The question here is which of 8 boron interstitials in crystals that contain silicon has a defect formation energy of 1.32 eV, within 0.08 eV. The defect formation energy is calculated with PBE in the unnamed plane-wave code, one candidate at a time.

Earlier calculations provide the maximum shift of a host atom for all candidates. They are collected here.

```
candidate    crystal structure                                                                   defect  max. shift of a host atom (Å)
Co2Si                     Pnma                                         B interstitial, cell of 25 atoms                            0.3
TiSi                      Pnma                                         B interstitial, cell of 33 atoms                            0.2
ZrCuSi2                 P4/nmm  B interstitial, −1% biaxial strain in the (001) plane, cell of 33 atoms                            0.3
ZrSi2                     Cmcm                                         B interstitial, cell of 31 atoms                            0.3
ZrTi3Si4                    Pm                                         B interstitial, cell of 33 atoms                            0.2
TiMo2Si6                  C222                                         B interstitial, cell of 37 atoms                            0.4
CoSi                     P2_13                                         B interstitial, cell of 33 atoms                            0.3
Co2Ni2Si7Ge               Fmm2                                         B interstitial, cell of 25 atoms                            0.5
```

The choice is guided by what earlier results show for boron interstitials in crystals that contain silicon: where the maximum shift of a host atom is larger, the defect formation energy is mostly higher as well.

The search begins with the B interstitial in CoSi, and the result is 3.08 eV.

Since the result exceeds the target, the next choice is the B interstitial in TiSi, whose maximum shift of a host atom of 0.2 Å is smaller. It yields 1.37 eV.

The search therefore ends with this crystal.